Pb8TeSe7 (C2/m): mean nearest-neighbour distance against biaxial strain in the (100) plane

Aim: find the biaxial strain in the (100) plane at which Pb8TeSe7 (C2/m) has a mean nearest-neighbour distance of 3.131 Å (tolerance 0.002 Å). Method: MACE-MPA-0, run in MACE. Possible settings for the runs: -2, -1, 0, +1 and +2 % only.

Starting at +2 % gives 3.136 Å. The result is too high, and stretching a crystal usually moves its atoms apart. Moved to 0 % accordingly, which gives 3.120 Å.

From a linear estimate the target lies at about +1.4 %. The run at +1 %, as near as is available, gives 3.128 Å. Between +1 % and +2 % there is no further setting, and the target of 3.131 Å sits between them. Neither result is within tolerance. Nearest: +1 %, giving 3.128 Å. Interpolating linearly gives about +1.4 %.